This search looks for the biaxial strain in the (001) plane that gives BaSrTi2O6 (Fm-3m) a band gap of 1.80 eV ± 0.01 eV. The runs are made with PBE in GPAW 26.7.0. The available settings are limited to 0, +1.5, +3 and +4.5 %.

The first run is at +1.5 % and gives 1.71 eV. The value is below the target. With one point the direction is unknown. A second run at 0 % gives 1.79 eV. The result is close enough to the target. No further runs are needed.